Biaxial strain in the (110) plane required for a target density in LiCl (rock salt)

At which biaxial strain in the (110) plane does the density of LiCl (rock salt) come to 2.30 g/cm³, within 0.01 g/cm³? Calculations with LDA in SIESTA answer this. The available settings are limited to -2, -1, 0, +1 and +2 %, and no runs are possible between or beyond them.

At 0 %, the first calculation gives 2.27 g/cm³.

With the result too low, the choice of the next setting follows from the fact that stretching a crystal usually lowers its density. Running −1 % gives 2.30 g/cm³.

The value falls within the tolerance of the target, which completes the search in two runs.